9 crystals of space group P4/mmm are candidates. Goal: degree of spin polarisation near the Fermi level 8.48 % within 2.00 %. The degree of spin polarisation near the Fermi level of each is computed in turn with PBE in the unnamed plane-wave code. Structures: relaxed with PBEsol prior to these calculations. Candidates, with mean atomic mass as already known:

\begin{tabular}{lr}
\hline
candidate & mean atomic mass (u) \\
\hline
CoNi2Cu4Pt & 78.20 \\
LaMnZn2 & 81.15 \\
Fe6PdPt & 79.57 \\
CoNi2PtRu4 & 96.96 \\
CrCuTe2 & 92.69 \\
Fe4CoNi2Pt & 74.35 \\
CoNi2PtMo4 & 94.40 \\
Mg2CdFeO4 & 35.11 \\
MnCuTe2 & 93.42 \\
\hline
\end{tabular}

Guide for the choice: in earlier results on crystals of space group P4/mmm, those with a higher mean atomic mass mostly had a lower degree of spin polarisation near the Fermi level.

LaMnZn2 is calculated first: 13.19 %. Above target. MnCuTe2, whose mean atomic mass is higher at 93.42 u, gives 7.80 %. This crystal satisfies the search for 8.48 %. Total: two runs.